### Determination of the biaxial strain in the (001) plane that gives NiPdPt2Si4 (Pm) a specified in-plane stress

Calculations with PBEsol in VASP are used to find the biaxial strain in the (001) plane that brings the in-plane stress of NiPdPt2Si4 (Pm) to -4.6 GPa within 0.4 GPa. Only the following settings can be evaluated: -1.5, -0.75, +0.75 and +1.5 %.

At +1.5 %, the initial run gives 4.0 GPa. At this stage the result is too high. It is known that more stretching needs more tensile stress. The search therefore moves to +0.75 %, where the value is 2.1 GPa. Using a linear estimate from the last two runs, the target lies at about -1.89 %. The nearest available setting, -1.5 %, gives -4.4 GPa. This is within the tolerance of the target, and the search ends.

A summary of the runs, arranged in the order in which they were made, is given in the following table.

```
strain (%)  in-plane stress (GPa)
1.5                           4.0
0.75                          2.1
-1.5                         -4.4
```